The biaxial strain in the (0001) plane at which NbSe2 (CdI2 type) has a mean nearest-neighbour distance of 2.591 Å (tolerance 0.001 Å) is determined from a series of PBE+D3(BJ) calculations with the unnamed code. Calculations are available only at -3, -2, -1 and 0 %.

Run 1: −2 %, result 2.585 Å.

The result is too low. The next setting, −1 %, was taken on the side indicated by the fact that stretching a crystal usually moves its atoms apart. It gave 2.591 Å. This is within the tolerance of the target, and the search ends.